Finding the strain along [0001] under uniaxial stress at which TiTa2NbCo8 (R3m) reaches a given volume per atom

For TiTa2NbCo8 (R3m), the volume per atom depends on the strain along [0001] under uniaxial stress. The aim is a volume per atom of 12.056 Å³, within 0.010 Å³. We calculate it with PBEsol in the unnamed plane-wave code. The choice of setting is limited. A run can be made at -1.6, -0.8, 0, +0.8 and +1.6 % only.

At 0 %, the starting point, the value is 12.099 Å³.
The current value is too high. We recall that stretching a crystal usually gives it more volume. This points to −0.8 % as the next setting, and the calculation gives 12.051 Å³.
That value falls within the tolerance, and the search stops here.
By interpolation, the setting for exactly 12.056 Å³ is about −0.717 %.